### The band gap of MgF2 (rutile) as a function of biaxial strain in the (001) plane

The aim is to determine at which biaxial strain in the (001) plane the band gap of MgF2 (rutile) reaches 6.735 eV, within 0.010 eV. This is addressed with calculations at the PBE level in VASP. Calculations are available only at -2, -1, 0, +1 and +2 %.

Initially, a run is made at 0 %. It returns 6.852 eV. This is above the target. As a single run does not show which direction to take, a second run is made at -2 %. It gives 6.992 eV. A linear estimate from the last two runs places the target at about +1.7 %. The run is made at +2 %, the nearest available setting, and gives 6.706 eV. The results at 0 % and +2 % lie on either side of the target. A run at +1 %, which falls between them, gives 6.779 eV. The search ends without a setting that satisfies the tolerance. Settings +1 % and +2 % are neighbours, and the target of 6.735 eV lies between their results. Of these, +2 % comes closest, at 6.706 eV. Interpolating linearly, the target would be reached near +1.6 %.